The question is at which biaxial strain in the (0001) plane the strain normal to the plane of AlBN2 (R3m) reaches -0.22 %, within 0.04 %. I answered it with optB88-vdW calculations in CP2K. Keep in mind that runs are only possible at -1.6, -0.8, +0.8 and +1.6 %, so the answer has to be one of those settings.

Starting at -1.6 %, the result is 0.42 %. As the value is too high and a crystal that is stretched in a plane usually gets thinner across it, the search shifts to -0.8 %. That run gave 0.21 %. A straight line through the last two runs hits the target at about +0.84 %. The nearest setting available is +0.8 %, which gives -0.21 %. That's within the tolerance, so the search is done.

Here are all the runs described above, in the order I ran them:

```
strain (%)  normal strain (%)
-1.6                     0.42
-0.8                     0.21
0.8                     -0.21
```